This experiment searches 14 crystals that contain magnesium for a band gap of 3.1 eV, with a tolerance of 0.2 eV. The band gap of each candidate is obtained separately with PBE in SIESTA. The table below lists the volume per atom of each candidate, taken from earlier calculations.

| candidate | volume per atom (Å³) |
|---|---|
| MgAl2S4 (spinel) | 19.452 |
| MgCu4Sn (F-43m) | 14.812 |
| MgSiO3 (C2/m) | 10.402 |
| Mg3Te2Se (P-6m2) | 25.626 |
| LiMg10Pb (P-62m) | 23.203 |
| MgSc2O4 (spinel) | 12.307 |
| MgZnO2 (Pm) | 12.368 |
| MgZnO2 (Ima2) | 12.428 |
| Mg3Te2Se (C222) | 28.729 |
| CaMg2Bi2 (P-3m1) | 31.003 |
| Mg4SiSnO8 (P2/m) | 10.418 |
| Ba2Mg3Hf2Co2 (P2/m) | 24.958 |
| MgCd3SeS3 (Pm) | 26.451 |
| MgSnTe2 (R-3m) | 30.428 |

Earlier results for crystals that contain magnesium show that those with a larger volume per atom mostly have a smaller band gap. This guides the choice of candidates. MgSnTe2 is calculated first, giving a band gap of 0.0 eV. The result falls short of the target. The next candidate therefore has a smaller volume per atom: MgZnO2 (Ima2) (12.428 Å³), which gives 1.8 eV. Too low. Moving to a smaller volume per atom, the search takes Mg4SiSnO8, whose volume per atom is 10.418 Å³, and obtains 3.1 eV. The crystal sought has thus been found, and the search is complete.